Runs with PBEsol in VASP 6.6.1 are used to find the strain along [001] under uniaxial stress at which Sr3HfTiO7 (I4mm) has a volume per atom of 13.560 Å³, to within 0.010 Å³. Calculations are available only at the following settings: -1.5, -0.75, 0, +0.75 and +1.5 %.

The search begins at 0 %, which gives 13.672 Å³. Because stretching a crystal usually gives it more volume, a value that is too high points the search towards −1.5 %, where the result is 13.560 Å³. This is within the tolerance, and the search ends after two runs.